At what pressure does HfTaNb2N4 (P2/m) reach a volume per atom of 10.57 Å³, within 0.03 Å³? I addressed this with a series of SCAN calculations in VASP 6.6.1. Calculations can be carried out only at the following settings: 0, 2.5, 5 and 10 GPa.

The first run, at 0 GPa, gave 10.82 Å³. Given that pressure lowers the volume per atom, and that the value so far was too high, the appropriate next setting was 5 GPa. At this setting I found 10.66 Å³. A linear estimate from the last two runs places the target near 7.8 GPa. I therefore ran at 10 GPa, the closest setting available, and obtained 10.51 Å³. Neither 5 GPa nor 10 GPa brought the result within the tolerance, although these adjacent settings bracket the target of 10.57 Å³. The best of the two is 10 GPa, at 10.51 Å³. By linear interpolation, the target would be met at approximately 8.0 GPa.